To find a formation energy of -1.254 eV/atom, within 0.070 eV/atom, among 12 crystals of space group Pmmm that contain oxygen, we evaluate the candidates one at a time with PBEsol in SIESTA. Previous calculations fix the volume per atom of every candidate. The table below gathers these results.

```
candidate   volume per atom (Å³)
CuPbSO                    17.468
SrCaMn2O5                 11.850
Zr3GeO8                   12.081
HfV3O8                    10.421
ZrHf2SnO8                 12.520
SrCaZrRuO6                12.734
SrZrRuPbO6                13.007
CaCuSO                    16.033
KNaTaNbO6                 12.486
Ba2LaCu3O7                13.612
HfNb3O8                   11.910
Si3GeO8                    8.336
```

The search draws on a trend among crystals of space group Pmmm that contain oxygen: in earlier results, those with a larger volume per atom mostly show a higher formation energy.

We begin with Zr3GeO8 and obtain -3.007 eV/atom.

Too low, so we pick a crystal with a larger volume per atom. The choice is CuPbSO, at 17.468 Å³, which gives -0.349 eV/atom.

A straight line through the last two results puts the target at a volume per atom of about 15.634 Å³. Of the candidates left, CaCuSO comes nearest with 16.033 Å³, and it gives -1.284 eV/atom.

This crystal fits the target of -1.254 eV/atom, and the search concludes after three runs in total.